CoRh (WC type): Fermi velocity as a function of biaxial strain in the (0001) plane

The aim was to find the biaxial strain in the (0001) plane at which the Fermi velocity of CoRh (WC type) reached 3.582 ×10⁵ m/s, within 0.005 ×10⁵ m/s. This was determined by calculations with PBE in GPAW 26.7.0. Only the settings -2, -1, 0, +1 and +2 % were accessible to the calculations.

A first calculation was carried out at +1 % and gave 3.515 ×10⁵ m/s. The result fell short of the target. With only one run, the direction of change was not yet known, so a further run was made at -1 %, which gave 3.572 ×10⁵ m/s.

Continuing in the same direction, the next calculation was carried out at -2 % and gave 3.584 ×10⁵ m/s. As this was within the tolerance, the search stopped at that point. Interpolation between the runs indicated that exactly 3.582 ×10⁵ m/s would be reached at about -1.83 %.